Task: find the biaxial strain in the (001) plane at which the in-plane stress of LaAlO3 (cubic perovskite) reaches -8.828 GPa, within 0.800 GPa. Each run calculates the in-plane stress with r2SCAN in VASP. Only the settings -2, -1, +1 and +2 % are available for runs.

The search starts at +1 % with a result of 3.818 GPa. The value is too high, and more stretching needs more tensile stress. The next setting is therefore -2 %, with a result of -8.898 GPa. This meets the target -8.828 GPa within the tolerance. The search ends here, after two runs. By interpolation, the setting for exactly -8.828 GPa is about -1.98 %.